Choosing the pressure at which MoTe4Br (P-1) attains a required lattice parameter a

At which pressure does the lattice parameter a of MoTe4Br (P-1) reach 6.67 Å, to within 0.01 Å? Calculations with PBE+D3(BJ) in VASP are used to find out. The choice of settings is limited to 0, 1, 2 and 4 GPa, and no further values can be calculated.

Starting at 0 GPa, we obtain 6.80 Å.

As things stand the result is too high. We know that pressure usually shortens the lattice parameters, and this points towards 2 GPa. That setting gives 6.73 Å.

The last two points, joined by a straight line, reach the target at about 3.7 GPa. The closest available setting, 4 GPa, gives 6.67 Å.

That meets the target: at 4 GPa the result is 6.67 Å, found after three runs.